Target: a volume per atom of 29.92 Å³ for Cd3Br4F2 (I4/mmm), within 0.20 Å³. Calculations with PET-OMat-S in UPET 0.3.1 search over pressure. Available settings for runs: 0, 1.5, 3 and 4.5 GPa, and none in between.

Run one: 0 GPa, with 31.67 Å³.

It is known that pressure lowers the volume per atom. With the current value too high, the next setting is 3 GPa, giving 28.82 Å³.

A straight line through the last two runs reaches the target at about 1.8 GPa. The nearest available setting, 1.5 GPa, gives 30.05 Å³.

This is within tolerance of the target, 29.92 Å³, and the search ends after three runs.